**Searching crystals of two elements for a target density**

Using PBE in VASP, we calculate the density of 9 crystals of two elements one at a time until we find one that reaches 5.5 g/cm³ within 0.4 g/cm³.

The table below lists the mean atomic mass of every candidate, which is known in advance.

\begin{tabular}{lrr}
\hline
candidate & structure & mean atomic mass (u) \\
\hline
Tl5Ir & P-6m2 & 202 \\
Cu2Pt & cubic Laves & 107 \\
Si7Ge & P-43m & 34 \\
SiP2 & I4/mcm & 30 \\
Sb3Se2 & P-3m1 & 105 \\
NaB5 & P6/mmm & 13 \\
SiB6 & P-62m & 13 \\
HfW & P6/mmm & 181 \\
LaS & CsCl type & 85 \\
\hline
\end{tabular}

Our choice is guided by earlier results for crystals of two elements, in which a higher mean atomic mass mostly went along with a higher density.

1. Beginning with SiB6, we find a density of 2.3 g/cm³.
2. Since the value is too low, the search turns to a higher mean atomic mass, choosing Si7Ge (34 u). It gives 2.7 g/cm³.
3. If we draw a straight line through the last two results, the target falls at a mean atomic mass of roughly 181 u. The closest remaining candidate is HfW, at 181 u, which yields 13.7 g/cm³.
4. By a linear estimate from the last two results, the target should lie at a mean atomic mass of about 71 u. The candidate left that comes nearest is LaS, with 85 u, and its result is 6.2 g/cm³.

At this point the search can go no further. The rule we have followed, together with what the calculations have shown, puts the mean atomic mass of the wanted crystal somewhere between 34 u and 85 u, yet none of the remaining candidates lies there. Of everything computed in the four runs, the value for LaS came closest, at 6.2 g/cm³.